### Finding the biaxial strain in the (100) plane that gives MoSeS (C2/m) a chosen band gap

For MoSeS (C2/m), which biaxial strain in the (100) plane gives a band gap of 0.910 eV, within 0.020 eV? We answer this with calculations in VASP, using r2SCAN+rVV10. All structures had first been relaxed with r2SCAN+D3(BJ), and the calculations were then done on them. A run may be requested at -2, -1, 0, +1 and +2 %, but not at any other setting.

The first run, at 0 %, gives 0.956 eV. Too high, then. Since one run alone does not indicate the direction, we make a second at +2 % and obtain 0.715 eV. The target lies between the results at 0 % and at +2 %, so the next run is at +1 %, between the two. It gives 0.902 eV. The value lies inside the tolerance, so the search finishes with three runs.